### Screening crystals of space group I4/mcm for a given formation energy

The aim is to find, among 10 crystals of space group I4/mcm, a crystal whose formation energy is −2.067 eV/atom to within 0.100 eV/atom. The formation energy was computed with MACE-MPA-0 in MACE 0.3.16, one candidate at a time. Earlier calculations give the mean nearest-neighbour distance of every candidate. These values are collected in the table below.

<table>
<tr><th>candidate</th><th>mean nearest-neighbour distance (Å)</th></tr>
<tr><td>Ba3GeO5</td><td>2.213</td></tr>
<tr><td>SrTiO3</td><td>2.116</td></tr>
<tr><td>AlGaSe2</td><td>2.602</td></tr>
<tr><td>CrSb2</td><td>2.872</td></tr>
<tr><td>FeSn2</td><td>2.754</td></tr>
<tr><td>SrCu2P2O6</td><td>1.743</td></tr>
<tr><td>LuYO3</td><td>2.187</td></tr>
<tr><td>Pd2B</td><td>2.339</td></tr>
<tr><td>MgSb2</td><td>2.971</td></tr>
<tr><td>BaCu2B2O6</td><td>1.618</td></tr>
</table>

The choice is guided by earlier results for crystals of space group I4/mcm: those with a larger mean nearest-neighbour distance mostly also have a higher formation energy.

We started with Pd2B, which gives −0.078 eV/atom. Too high a value calls for a smaller mean nearest-neighbour distance. The next candidate is SrCu2P2O6, at 1.743 Å, and it gives −1.456 eV/atom. This is above the target, so we turned to BaCu2B2O6, whose mean nearest-neighbour distance of 1.618 Å is smaller. Its result is −2.044 eV/atom. The search is complete: this is the crystal being looked for.